Calculations with PBEsol, run in VASP, can tell us at which shear strain between [11-20] and [1-100] the mean nearest-neighbour distance of Ta6Co7 (R-3m) comes to 2.4562 Å, within a tolerance of 0.0020 Å. It helps to keep in mind that the calculations cover just 0, +2.25, +4.5 and +6.75 %, and nothing beyond these settings.

At +2.25 %, the starting point, the result is 2.4831 Å.

Since the result lies above the target and one run says nothing about the trend, a second run follows at +6.75 %. The result is 2.4563 Å.

With this, the target of 2.4562 Å is met within the tolerance, and no further runs are needed.